Which of 10 crystals that contain gallium has a volume per atom of 22.52 Å³, within 0.70 Å³? Candidates are calculated one at a time with PET-MAD-S 1.6 in UPET. The candidates and their known mean atomic masses are listed below.

| candidate | mean atomic mass (u) |
|---|---|
| Ga4SbAs2P (Pm) | 73 |
| LaGaO3 (Pnma) | 51 |
| Ga2BiSb (R3m) | 118 |
| Ga2InN3 (P3m1) | 49 |
| AlGa4InN6 (P3m1) | 42 |
| Ga6Sb3As2P (Cm) | 80 |
| Ga4AsP3 (Amm2) | 56 |
| Al2Ga4In2As5N3 (Pm) | 61 |
| Ga3In5N8 (Cmm2) | 56 |
| AlGa4Sb5 (Imm2) | 91 |

The choice of candidates is guided by earlier results for crystals that contain gallium. In these, the volume per atom is mostly larger when the mean atomic mass is higher. Candidate 1 is Ga2BiSb. Its volume per atom is 30.53 Å³. Since the value is too high, AlGa4Sb5 is taken next for its lower mean atomic mass of 91 u. The result is 29.04 Å³. The value lies above the target. The next choice is Ga4SbAs2P, with a lower mean atomic mass of 73 u. It gives 23.53 Å³. Drawing a straight line through the last two results gives a mean atomic mass near 70 u. Al2Ga4In2As5N3, with a mean atomic mass of 61 u, is the nearest candidate left and yields 18.85 Å³. By the search rule and the results so far, the wanted crystal should have a mean atomic mass from 61 u to 73 u. Among the untried candidates, none has a mean atomic mass in this range. The search therefore ends here. The closest result is 23.53 Å³, obtained for Ga4SbAs2P.